**Target minimum direct gap: a search over crystals of three elements**

Target: a minimum direct gap of 4.294 eV, within 0.100 eV, among 11 crystals of three elements. Candidates are computed one by one using PBEsol in GPAW. Structures were relaxed beforehand with PBE.

Candidates and their mean atomic mass, known beforehand:

```
candidate,structure,mean atomic mass (u)
SnSiO4,I-4,35
ScAlO3,R3m,24
KYS2,R-3m,48
MgZnO2,P-4m2,30
RbIO4,F-43m,46
Li2CeAs2,P-3m1,61
GaInS3,R-3,56
MgGeO3,R-3,29
GeSnO4,Cmmm,43
CsSnI3,P4/mbm,126
GeSnO4,Pmmm,43
```

Following earlier results for crystals of three elements, in which a higher mean atomic mass mostly came with a smaller minimum direct gap, the choice is made accordingly.

For KYS2, the first candidate, the result is 2.952 eV.

Too low. Next is ScAlO3, with the lower mean atomic mass of 24 u, giving 4.269 eV.

The result is within tolerance, so this is the crystal sought, and the search ends after two runs.